## Solution: choosing the share of Te replaced by Se that gives ScTe (P6_3/mmc) its wanted lattice parameter c

For ScTe (P6_3/mmc), find the share of Te replaced by Se at which the lattice parameter c comes to 13.2548 Å within 0.0400 Å. Each run is a calculation with r2SCAN in VASP 6.6.1. Results can be obtained for 0, 25, 62.5, 87.5 and 100 %, and for no other settings.

A first calculation at 100 % yields 12.9178 Å.

Result of the first run: too low, at an extreme setting. That leaves the settings on one side only. Next: 87.5 %, which gives 13.0550 Å.

Next comes 62.5 %, the available setting nearest to 69 %, where a straight line through the last two runs reaches the target. It gives 13.2487 Å.

That result is close enough to the target of 13.2548 Å, and the search stops after three runs.